# Finding a crystal with the wanted volume per atom among crystals of space group P-3m1 that contain sulfur

This search covers 13 crystals of space group P-3m1 that contain sulfur. The goal is a volume per atom of 29.7 Å³ within 0.6 Å³, and we calculate candidates one at a time using PBEsol in VASP 6.6.1. The mean atomic mass of each candidate is known beforehand and is shown below.

```
candidate,mean atomic mass (u)
Zr2HfS6,61
Lu2SO2,83
Ba8S7O,84
K3NaS2O8,24
Nd2TeS2,96
Hg3Se2S,132
Ti4BS2N,35
Sr2TiSnS6,53
SnPb2Te2S,137
PdPtS2,91
Ce2ZrS6,63
Pb3SO2,114
Mg3Te2S,60
```

Among crystals of space group P-3m1 that contain sulfur, a higher mean atomic mass has mostly gone with a larger volume per atom in earlier results. We use that to guide the choice.

We start with Mg3Te2S, which gives a volume per atom of 22.8 Å³. Below the target. Nd2TeS2 has a higher mean atomic mass, 96 u, and gives 26.8 Å³. From a straight line through the last two results, the target lies at a mean atomic mass of about 122 u. The best match left is Pb3SO2, with 114 u, and it gives 19.7 Å³. The result for Pb3SO2 moved away from the target, against the rule of thumb, so the mean atomic mass is clearly not all that counts. We carry on with the search. To bring the value up, the next pick had a higher mean atomic mass. It was SnPb2Te2S, whose mean atomic mass was 137 u, and the result was 29.9 Å³. This is the crystal we were looking for, so the search stops here.